Calculations with G0W0@LDA in ABINIT 10.8.3 were used to determine at which strain along [001] under uniaxial stress the minimum direct gap of ZrHfO4 (P-4m2) comes to 5.8 eV, within 0.1 eV. The crystal structures used here had been relaxed beforehand with PBEsol. Runs are available at -3, -2, -1 and 0 % and at no other settings, which means the setting in question can only be one of these.

The initial run is made at 0 % and gives 6.2 eV.

The first run sat at one end of the available settings, and its value came out too high. That left settings on one side only, so the search moved to -1 %, which gave 6.1 eV.

The last step went in the right direction but not far enough, so the next run goes further, to -2 %, and gives 6.0 eV.

The change went the right way but fell short, and a run further along, at -3 %, yields 5.8 eV.

This lies within the tolerance, so the search ends here after four runs.